# Target density for HfSeS (P3m1), varying the biaxial strain in the (0001) plane

The question is at which biaxial strain in the (0001) plane the density of HfSeS (P3m1) comes to 7.04 g/cm³, within 0.02 g/cm³. It is settled by rev-vdW-DF2 calculations run in CP2K 2026.2. Runs are possible only at -3.6, -2.4, -1.2 and 0 %.

A first calculation at 0 % yields 6.79 g/cm³. Next run: -2.4 %, chosen because the value is too low and stretching a crystal usually lowers its density. It gives 7.05 g/cm³. This is within the tolerance, so the search ends. By interpolation between the runs, the setting for exactly 7.04 g/cm³ is about -2.31 %.